Task: find the biaxial strain in the (0001) plane at which Al2AsP (P3m1) has a density of 3.032 g/cm³ (tolerance 0.008 g/cm³). Calculations are run with GFN1-xTB in tblite. No settings other than -2, -1, 0, +1 and +2 % can be run.

Run 1, at -1 %: 3.136 g/cm³. Result so far: too high. It is known that stretching a crystal usually lowers its density. Accordingly, +1 % was run next and gave 3.049 g/cm³. The value moved toward the target without reaching it. At +2 %, further along, 3.008 g/cm³ is obtained. No available setting reaches 3.032 g/cm³ within the tolerance. The target falls between the results at +1 % and +2 %, two neighbouring settings. Of these, +1 % is closer, with 3.049 g/cm³. A linear estimate between the two results places the target at about +1.4 %.